## Transverse speed of sound across crystals of space group Pmm2: looking for a match to the target

We looked for a crystal among 12 crystals of space group Pmm2 whose transverse speed of sound is 2.448 km/s, within 0.100 km/s, calculating one candidate at a time using PET-MAD-S 1.6 in UPET. The candidates are listed below together with their mean atomic mass, which was already available.

```
candidate    mean atomic mass (u)
Zn4TeSe2S                    72.4
Al2Ga2BiSb3                  96.0
GaIn3Sb3P                   101.3
Zn3CdTe3S                    90.4
W3MoSi7Ge                    76.4
MgCdHg2Se4                  106.7
Cd4TeSe3                    101.8
Ca2Li2AsP                    33.3
TlCuSeS                      94.7
TiNbN2                       42.2
Ge7Pb                        89.5
Zn2PdRu                      84.6
```

Earlier results for crystals of space group Pmm2 show that those with a higher mean atomic mass mostly have a lower transverse speed of sound. This guides the choice of the next candidate.

The search begins with W3MoSi7Ge, which gives 4.266 km/s. Too high, so we looked for a higher mean atomic mass. The choice is MgCdHg2Se4, whose mean atomic mass is 106.7 u, and the result is 1.505 km/s. A straight line through the last two results puts the target at a mean atomic mass of about 96.4 u. Of the crystals left, Al2Ga2BiSb3 comes nearest (96.0 u), and it gives 2.236 km/s. The last two results, joined by a straight line, suggest a mean atomic mass of about 92.9 u. The nearest candidate still available is TlCuSeS at 94.7 u. It gives 1.728 km/s. With TlCuSeS the value went the wrong way, contrary to the rule of thumb. Clearly the mean atomic mass does not decide everything, and the search goes on. Since the value is too low, the next candidate should have a lower mean atomic mass. That is Zn2PdRu, at 84.6 u, and it yields 2.404 km/s. That matches the target of 2.448 km/s, and the search ends with this crystal.